Matching a required minimum direct gap within films that contain oxygen

This entry records a search among 12 films that contain oxygen for one with a minimum direct gap of 1.62 eV, within 0.20 eV. Candidates are calculated one after another with r2SCAN+rVV10, using the unnamed code. Each candidate's mean nearest-neighbour distance is already known from earlier work and is given in the table below.

```
candidate         crystal structure    film  mean nearest-neighbour distance (Å)
NaCoO2(11-20)                  R-3m   8.7 Å                                 1.97
LiNbO3(0001)                    R-3   9.5 Å                                 1.91
SrW2O6(010)                    C2/m  13.2 Å                                 1.93
NbVO5(010)                       Cm   7.4 Å                                 1.73
BaSrCa2Sb2O(100)               I4mm   4.8 Å                                 2.71
SiGeO4(110)                  I4_1md   8.6 Å                                 1.76
BiVO4(100)                   P4/nbm  11.2 Å                                 1.81
In2O3(11-20)                   R-3c   5.5 Å                                 2.08
Na2GaCoO4(010)                 C2/m   5.9 Å                                 1.97
AlInCu2O4(10-10)              P-3m1  10.8 Å                                 1.88
YPO4(110)                  I4_1/amd   4.9 Å                                 1.66
Sr2Ca2BiSbO(100)               I4mm   4.8 Å                                 2.70
```

Candidates are picked using a trend seen in earlier results for films that contain oxygen, where a larger mean nearest-neighbour distance mostly goes with a smaller minimum direct gap. The search starts with BiVO4(100), which gives 2.00 eV. Since this lies above the target, the next candidate is LiNbO3(0001), with a larger mean nearest-neighbour distance of 1.91 Å. It gives 4.50 eV. The result for LiNbO3(0001) moved away from the target, against the rule of thumb, so the mean nearest-neighbour distance is not all that counts. As the result is too high, the search moves to a larger mean nearest-neighbour distance, choosing Sr2Ca2BiSbO(100) (2.70 Å). This gives 0.68 eV. The value is below the target. The next candidate has a smaller mean nearest-neighbour distance: In2O3(11-20), at 2.08 Å, which gives 1.29 eV. Since this lies below the target, the next candidate is NaCoO2(11-20), with a smaller mean nearest-neighbour distance of 1.97 Å. It gives 0.54 eV. NaCoO2(11-20) goes against the expected trend, moving the result away from the target. Other factors besides the mean nearest-neighbour distance must matter. As the result is too low, the search moves to a smaller mean nearest-neighbour distance, choosing SrW2O6(010) (1.93 Å). This gives 1.76 eV. That matches the target of 1.62 eV, and the search stops after six runs.